### Finding the pressure that gives CaY2CrO6 (R-3) a chosen mean nearest-neighbour distance

The question here is which pressure gives CaY2CrO6 (R-3) a mean nearest-neighbour distance of 1.9951 Å, to within 0.0020 Å. Calculations with PBEsol, run in VASP, are used to answer it. Within this protocol, a run can be made at each of 0, 4, 8 and 12 GPa, and at no setting outside this list.

Starting at 0 GPa, the result is 2.0135 Å.
Because pressure usually brings the atoms closer together, a result that is too high tells us which side to search next. The protocol takes 8 GPa and obtains 1.9804 Å.
A linear estimate from the last two points puts the target near 4.4 GPa, so the run is made at 4 GPa, the closest setting available, and gives 1.9957 Å.
The result lies close enough to the target of 1.9951 Å, and the search stops after three runs.